Goal: a density of 4.585 g/cm³ for Zn4SeS3 (P3m1), within 0.020 g/cm³, by adjusting the pressure. Calculations: PBEsol, VASP. The only settings available for runs are 0, 1.5, 3 and 4.5 GPa.

I began with 0 GPa and got 4.529 g/cm³.

The result so far is too low. Since pressure raises the density, I moved to 3 GPa, which gives 4.700 g/cm³.

Drawing a straight line through the last two results puts the target near 1.0 GPa. So next is 1.5 GPa, giving 4.617 g/cm³.

Between 0 GPa and 1.5 GPa there is no further setting to try, and neither result is close enough to 4.585 g/cm³. The nearer of the two is 1.5 GPa, at 4.617 g/cm³. If the result changed linearly between them, the target would be reached near 1.0 GPa.